We want a density of states near the Fermi level of 0.65 states/eV per atom for TaNbAl6 (C2/m), within 0.03 states/eV per atom. The setting to change is the thickness of a film with (010) faces. All runs are PBEsol calculations in Quantum ESPRESSO. The choice is limited to 3.8, 5.7, 7.7 and 9.6 Å. A run at a setting in between is not possible.

At 7.7 Å, the first run gives 0.57 states/eV per atom. We are below the target. To find the direction, we also run at 5.7 Å. This gives 0.66 states/eV per atom. That is within the tolerance, so the search stops here.